Which biaxial strain in the (0001) plane gives Ti2AlC (P6_3/mmc) the wanted density

We search for the biaxial strain in the (0001) plane that brings the density of Ti2AlC (P6_3/mmc) to 3.891 g/cm³, allowing 0.010 g/cm³, using CHGNet 0.3.0 in the chgnet package. Only the settings -1.5, 0, +1.5 and +3 % can be computed, and the search is restricted to them.

The first run, at 0 %, gives 4.010 g/cm³. Setting +3 % is tried next and gives 3.885 g/cm³. The choice follows from the last result being too high, since stretching a crystal usually lowers its density. This is within the tolerance, so the search stops here.